# Selecting from crystals that contain oxygen by electronic permittivity

Exercise: which of 12 crystals that contain oxygen has an electronic permittivity of 5.40, within 0.10? The electronic permittivity is calculated one candidate at a time with PBE in VASP.

Values of minimum direct gap for the candidates, known from earlier calculations, are given in the table.

| candidate | structure | minimum direct gap (eV) |
|---|---|---|
| HfAl2CdO6 | P-3m1 | 1.82 |
| Sr2HfSnO6 | P4/m | 3.70 |
| TiO2 | P6_222 | 3.40 |
| AlGaCu2O4 | P2/m | 1.31 |
| AgNO3 | R3m | 2.18 |
| NaLaTi2O6 | P4/mmm | 2.16 |
| LaScAl2O6 | P-3m1 | 3.89 |
| LiTa2AgO6 | Cmmm | 1.65 |
| ZrHfO4 | I-4m2 | 4.25 |
| CaMoO4 | I4_1/a | 3.38 |
| LiTaO3 | R-3c | 3.28 |
| ScTaPb2O6 | Pmm2 | 2.78 |

Earlier results for crystals that contain oxygen show that those with a larger minimum direct gap mostly have a lower electronic permittivity. This guides the choice of the next candidate. The first candidate is NaLaTi2O6. Its electronic permittivity comes out as 6.32. This result is too high. A crystal with a larger minimum direct gap is tried next. That is ScTaPb2O6, with a minimum direct gap of 2.78 eV. It gives 6.16. The value exceeds the target, so the choice moves to a larger minimum direct gap. TiO2 (3.40 eV) gives 3.66. Linear estimate from the last two points: a minimum direct gap of about 2.97 eV. The closest remaining candidate is LiTaO3, at 3.28 eV, which gives 5.42. This crystal is the one sought, and the search ends.